Among 8 crystals that contain tin, the aim is a maximum zone-centre phonon frequency without LO shift of 279.8 cm⁻¹ within 7.0 cm⁻¹. Candidates are calculated one after another with PET-OMat-S in UPET.

From earlier calculations, the volume per atom of every candidate is already known, as listed below.

```
candidate           volume per atom (Å³)
TiRuSn (P6_3/mmc)                 16.939
GaInNi4Sn2 (Pmmm)                 15.206
YMgAuSn (F-43m)                   22.919
Mg2CdSn (F-43m)                   23.809
Cu12Sn3Sb (Pmm2)                  14.600
Si3Ge4Sn (P-43m)                  23.729
ZrCo6Ge5Sn (P-6m2)                13.766
Ce3Sn (Cu3Au type)                27.637
```

Among crystals that contain tin, a larger volume per atom has mostly gone with a lower maximum zone-centre phonon frequency without LO shift in earlier results, and the search uses this as a guide. First comes YMgAuSn, whose maximum zone-centre phonon frequency without LO shift comes out as 179.6 cm⁻¹. Too low. Moving to a smaller volume per atom, the next choice is TiRuSn (16.939 Å³), which yields 275.8 cm⁻¹. That is close enough to 279.8 cm⁻¹, so the search stops after two runs.